Using PET-MAD-S 1.6 in UPET, we calculate the Young's modulus of 8 crystals with the spinel structure one by one until one reaches 38.2 GPa, within 5.0 GPa. Previous calculations provide the volume per atom of each candidate. They are listed in the table below.

| candidate | volume per atom (Å³) |
|---|---|
| MgAl2Se4 | 22.20 |
| In2CdO4 | 13.87 |
| Na2WS4 | 24.16 |
| Na2WSe4 | 27.82 |
| ZrHf2N4 | 13.21 |
| MgIn2O4 | 12.75 |
| ZnIn2O4 | 12.67 |
| CaIn2O4 | 14.24 |

To choose among the candidates, we use what earlier results for crystals with the spinel structure show: a larger volume per atom mostly comes with a lower Young's modulus.

The first calculation, for Na2WSe4, gives a Young's modulus of 30.9 GPa.

Because this is too low, we try Na2WS4, which has a smaller volume per atom (24.16 Å³), and obtain 39.0 GPa.

That is within the tolerance of the target, and this crystal is the one we wanted.